For Si3Ge5 (P3m1), I searched for the strain along [0001] under uniaxial stress that brings the mean nearest-neighbour distance to 2.381 Å ± 0.002 Å. All runs used Tersoff in LAMMPS 22 Jul 2025. The available settings are limited to -3.6, -2.4, -1.2 and 0 %, and I have no runs at any other value.

At 0 %, the first result was 2.401 Å.

At this point the result is too high. I know that stretching a crystal usually moves its atoms apart, so the next setting to try is -2.4 %. It gave 2.381 Å. The result lies within the tolerance of the target, so no further runs are needed.